## Finding the biaxial strain in the (001) plane at which SrLaCuO4 (I4mm) reaches a target strain normal to the plane

Sought: the biaxial strain in the (001) plane that brings the strain normal to the plane of SrLaCuO4 (I4mm) to 1.6 %, within 0.3 %. Each run uses r2SCAN in VASP 6.6.1. Only the settings -3, -1.5, +1.5 and +3 % are available for calculation, and no values in between can be run.

The first run, at +1.5 %, gives -1.4 %. It is known that a crystal that is stretched in a plane usually gets thinner across it. Because the current value is too low, the next run used -1.5 % and obtained 1.6 %. Since the result is within the tolerance, the search ends.